Finding the biaxial strain in the (11-20) plane that gives ZnS (P6_3mc) a target volume per atom

At which biaxial strain in the (11-20) plane does the volume per atom of ZnS (P6_3mc) reach 19.937 Å³, within 0.010 Å³? You answer this with Stillinger-Weber calculations in LAMMPS 22 Jul 2025. You can run the calculation only at -0.5, 0, +0.5 and +1 %.

The search begins at 0 %, which gives 19.747 Å³. So far the result is too low. We know that stretching a crystal usually gives it more volume. This tells us which side to search, and the next run uses +0.5 %, which gives 19.837 Å³. From a linear estimate, the target lies at about +1.06 %. You run the nearest setting, +1 %, which gives 19.937 Å³. That meets the target within the tolerance. The search ends here, after three runs.